We look for a crystal with a density of 6.215 g/cm³, give or take 0.200 g/cm³, among 11 crystals that contain silicon. The calculations use MACE-MPA-0 in MACE and are done for one candidate at a time.

The mean atomic mass is already known for every candidate, as listed below.

```
candidate   structure  mean atomic mass (u)
Hf2WSiO8         P3m1                  58.1
SnSiO4       I4_1/amd                  35.1
Si6Ge             R3m                  34.4
CdSiSbN          P3m1                  69.1
Ni4SiSn3           Pm                  77.4
TiSiSn2O8        C2/m                  36.8
CoNiOsSi6        P3m1                  52.9
MnMoSi2          P2_1                  51.8
MoSiGe           Fdd2                  65.6
Nb3Pd4WSi4         Pm                  83.4
Ti2CoNiSi2     Pmn2_1                  44.9
```

Earlier calculations on crystals that contain silicon show that the density mostly increases with the mean atomic mass. This rule, which we apply only to crystals that contain silicon, guides the choice. Our first choice is Ti2CoNiSi2, which gives 5.659 g/cm³. Since the value is too low, we look for a higher mean atomic mass. MnMoSi2, at 51.8 u, gives 6.338 g/cm³. This crystal meets the requirement, and we stop here after two runs.